The task is to determine at which thickness of a film with (110) faces the mean nearest-neighbour distance of Cs2PbCl6 (Fm-3m) comes to 2.8268 Å within 0.0010 Å. Each run is a MACE-MPA-0 calculation in MACE. The setting cannot be varied freely here, because results can be obtained at 3.8, 7.7, 11.5 and 15.3 Å and at no other values.

We begin at 15.3 Å and obtain 2.8396 Å.

The value from the first run, made at an extreme setting, is too high. Because no setting lies further out on that side, the search must turn toward the others, and the next run, with 7.7 Å, gives 2.8267 Å. This is within the tolerance of the target, so the search ends here.